Using PBE in SIESTA 5.4.2, we search for the biaxial strain in the (110) plane that gives HfWO4 (P4/mmm) a volume per atom of 11.028 Å³, within 0.020 Å³. At settings other than 0, +1, +2 and +3 %, no runs could be done.

The first run, at 0 %, gives 10.569 Å³.

Up to this point the value was too low. It is known that stretching a crystal usually gives it more volume, so the search moved to +2 % and obtained 10.870 Å³.

A linear estimate based on the last two runs points to about +3.0 %. We therefore run at +3 %, the closest available setting, and obtain 11.026 Å³.

The result lies close enough to 11.028 Å³ to count as a match, and the search stopped here.

The complete set of runs, in the order in which they were made, is shown in the table below.

<table>
<tr><th>strain (%)</th><th>volume per atom (Å³)</th></tr>
<tr><td>0</td><td>10.569</td></tr>
<tr><td>2</td><td>10.870</td></tr>
<tr><td>3</td><td>11.026</td></tr>
</table>